We search 10 crystals of space group I-4 for a formation energy of −2.189 eV/atom, with a tolerance of 0.100 eV/atom, calculating one candidate at a time with PBE in GPAW.

Earlier calculations give the volume per atom of each candidate, as listed in the table below.

| candidate | volume per atom (Å³) |
|---|---|
| Cu2HgSiTe4 | 28.911 |
| Cu2HgSiS4 | 19.998 |
| InTlCu2S4 | 22.455 |
| Ba2WTeO8 | 17.562 |
| ZrHfV4H8 | 8.317 |
| In5AsP4 | 26.870 |
| SrZrHfPbO6 | 14.194 |
| BaSrHfSnO6 | 14.312 |
| Li2HgI4 | 38.748 |
| Cu2HgSiSe4 | 23.527 |

Earlier results for crystals of space group I-4 show that those with a larger volume per atom mostly have a higher formation energy, and we use this to guide the choice.

The first candidate is Cu2HgSiTe4, whose formation energy comes out at −0.110 eV/atom. Too high. A smaller volume per atom should help, so SrZrHfPbO6 is next, with a volume per atom of 14.194 Å³. It gives −2.896 eV/atom. The last two results, joined by a straight line, point to a volume per atom near 17.929 Å³. We therefore try Ba2WTeO8 (17.562 Å³), the nearest remaining candidate, and obtain −2.204 eV/atom. The target of −2.189 eV/atom is met within the tolerance, so this is the crystal we wanted.